**Finding the biaxial strain in the (001) plane that gives LaCd2Ru2B (P4/mmm) the wanted mean nearest-neighbour distance**

For LaCd2Ru2B (P4/mmm), I look for the biaxial strain in the (001) plane that brings the mean nearest-neighbour distance to 2.470 Å, with a tolerance of 0.001 Å. Each run is a PET-MAD-S 1.6 calculation in UPET 0.3.1. For this question, I am limited to 0, +1.5, +3 and +4.5 %.

I begin at 0 %, which gives 2.464 Å.
My result is too low at this point. Since stretching a crystal usually moves its atoms apart, the next setting should be +3 %. It gives 2.478 Å.
A linear estimate based on the last two runs gives about +1.3 %. Since +1.5 % is the nearest setting available, I run it and find 2.470 Å.
This result lies within the tolerance of the target value, so no further run is needed.